# Target minimum direct gap for WS2 (P6_3/mmc): search over biaxial strain in the (0001) plane

At which biaxial strain in the (0001) plane does the minimum direct gap of WS2 (P6_3/mmc) come to 1.78 eV, within 0.03 eV? Calculations with PBE+D3(BJ) in VASP 6.6.1 are used to answer this. Runs can be performed at -2, -1, 0, +1 and +2 %, and at no other setting.

The first run, at -2 %, gives 2.14 eV. The first run used the extreme setting at one end of the available range, and its value was already too high. Only settings on one side of it could therefore bring the value down, and the next run used -1 %, which gave 1.98 eV.

The linear estimate from the last two runs is about +0.2 %. The run is made at 0 %, the nearest available setting, and gives 1.83 eV. The last change moved toward the target but fell short, so the next run is at +1 %, further in the same direction. It gives 1.70 eV. The search ends without a match. The settings 0 % and +1 % are adjacent, and their results bracket the target of 1.78 eV, yet both fall outside the tolerance. The closest result, 1.83 eV, belongs to 0 %. A straight line between the two results meets the target at approximately +0.4 %.